The aim is to identify which of 10 crystals of space group R3 has a formation energy of -2.1360 eV/atom, within 0.0900 eV/atom. The formation energy is calculated for one candidate at a time with r2SCAN in VASP. Earlier calculations provide the volume per atom for every candidate, as shown below.

| candidate | volume per atom (Å³) |
|---|---|
| CsCdN3O6 | 14.737 |
| GaIn5N6 | 14.855 |
| TiCd2SnO6 | 12.513 |
| TiW | 16.311 |
| Ge4P5N3 | 14.038 |
| MgZnSn2O6 | 11.215 |
| Rh3IrSb4Se4 | 20.101 |
| CsKSnH6O6 | 11.649 |
| ScIn5N6 | 15.444 |
| Y2AlInO6 | 11.993 |

In earlier results for crystals of space group R3, the volume per atom and the formation energy mostly rise together: a larger volume per atom goes with a higher formation energy. This trend is used in selecting the next candidate.

CsCdN3O6 was calculated first and yielded -0.7254 eV/atom. Since the value was above the target, MgZnSn2O6 was tried next, with a smaller volume per atom of 11.215 Å³. The result was -2.0653 eV/atom. This is within the tolerance of the target, so this crystal is the one sought, and the search was ended after two runs.